Using the unnamed code with PBE, several runs were made to find the biaxial strain in the (001) plane at which LiInO (P4/mmm) has a minimum optical phonon frequency of 66 cm⁻¹, allowing a difference of 1 cm⁻¹. Calculations can only be carried out at the following settings: 0, +0.5, +1 and +1.5 %.

A first run is made at +1.5 %, and it gives 58 cm⁻¹.

Since the first result was too low and it came from the setting at the very end of the range, the search had to move in the only direction left. This led to +1 %, which gave 66 cm⁻¹.

The result is within the tolerance, so the search is complete after two runs.